Finding the strain along [0001] under uniaxial stress that gives TiCrSiC (R3m) the wanted density of states near the Fermi level

This search looks for the strain along [0001] under uniaxial stress at which the density of states near the Fermi level of TiCrSiC (R3m) equals 0.755 states/eV per atom, with a tolerance of 0.009 states/eV per atom. The calculations are done with PBEsol in SIESTA. The structures used here are those obtained by relaxation with r2SCAN. Results can be obtained at -4.5, -3, -1.5 and 0 %, but not at intermediate settings.

Starting at 0 %, the calculation returns 0.944 states/eV per atom. A value too high at the extreme setting leaves settings on one side only. Of these, -1.5 % comes next. Its result is 0.895 states/eV per atom. The last two runs, joined by a straight line, meet the target near -5.8 %. Of the available settings, -4.5 % is closest. It gives 0.758 states/eV per atom. The target was 0.755 states/eV per atom. This result is within the tolerance, so no further run is needed.